### HfPbSO2 (P4/mmm): steering its volume per atom with the pressure

Which pressure brings the volume per atom of HfPbSO2 (P4/mmm) to 17.022 Å³, give or take 0.070 Å³? Runs with PET-MAD-S 1.6 in UPET 0.3.1 settle it. The available runs cover 0, 3, 6, 9 and 12 GPa and nothing in between.

We start at 0 GPa and obtain 17.426 Å³. So far the result is too high, and pressure lowers the volume per atom. That points the search toward 3 GPa, where the value becomes 17.004 Å³. This lies close enough to the target to end the search. Between the runs, interpolation puts the exact value of 17.022 Å³ at about 2.87 GPa.